Which of 13 crystals that contain cadmium has a band gap of 5.59 eV, within 0.08 eV? I calculate the band gap one candidate at a time with HSE06@PBE in GPAW 26.7.0. All calculations start from structures relaxed with LDA.

Each candidate's mean atomic mass is known in advance. The table gives it.

| candidate | mean atomic mass (u) |
|---|---|
| CdSe (wurtzite) | 96 |
| CaCdSn2O4 (Pm) | 57 |
| GaInCd3SnO8 (Cm) | 55 |
| MgZnCd4Se6 (Pm) | 84 |
| ZnCdTe2 (R3m) | 108 |
| ZnCdTe2 (P-4m2) | 108 |
| MgZnCd4Se5S (Pm) | 81 |
| K2CdSe2O6 (R-3m) | 40 |
| Al2CdS4 (spinel) | 42 |
| ZnCdHgS3 (Imm2) | 79 |
| Zn3BeCd4Te8 (Pm) | 105 |
| MgZn4CdO6 (R3) | 41 |
| CdPbTeSe (P3m1) | 132 |

Among crystals that contain cadmium, a higher mean atomic mass has mostly gone with a smaller band gap in earlier results. This guides which candidate I try next.

First, Zn3BeCd4Te8: 1.97 eV.

That is too low, so I turn to a crystal with a lower mean atomic mass: K2CdSe2O6, at 40 u. It gives 5.64 eV.

This is the crystal I was looking for, so the search ends here.